Finding a suitable maximum zone-centre phonon frequency without LO shift among crystals that contain silicon

In this example we search 16 crystals that contain silicon for one with a maximum zone-centre phonon frequency without LO shift of 775 cm⁻¹, within 20 cm⁻¹. Each candidate's maximum zone-centre phonon frequency without LO shift is calculated in turn with GFN1-xTB in tblite. Before we begin, it helps to look at the mean nearest-neighbour distance of each candidate, known from earlier calculations.

```
candidate	structure	mean nearest-neighbour distance (Å)
Si3GeSn2	I-4m2	2.532
GeSiC2	P3m1	1.959
SiGe	Amm2	2.449
Si5Sn	P31m	2.425
Si3Ge4Sn	I-42m	2.473
HfSi4GeN8	Pm	1.774
ZrSi4GeN8	R3m	1.892
SiGe3Sn2	P3m1	2.530
Si3Ge13	P3m1	2.487
Si7Sn3	R3m	2.445
SiGeSn	Cm	2.472
Si2GeN4	Imma	1.851
Si5PbN8	I-4	1.790
Si3Ge5Sn2	R3m	2.473
TiSi5N8	R-3m	1.835
Si5Sn3	C2/c	2.452
```

Earlier results for crystals that contain silicon show that those with a larger mean nearest-neighbour distance mostly have a lower maximum zone-centre phonon frequency without LO shift. We use this to guide our choice. Our first calculation is for Si7Sn3, and it gives 459 cm⁻¹. That is too low, so we pick a crystal with a smaller mean nearest-neighbour distance: ZrSi4GeN8, whose mean nearest-neighbour distance is 1.892 Å. It gives 743 cm⁻¹. A linear estimate from the last two results suggests a mean nearest-neighbour distance of about 1.830 Å. Among those left, TiSi5N8 is nearest at 1.835 Å. Its result is 776 cm⁻¹. The result is near enough to 775 cm⁻¹, and this crystal is the one we wanted.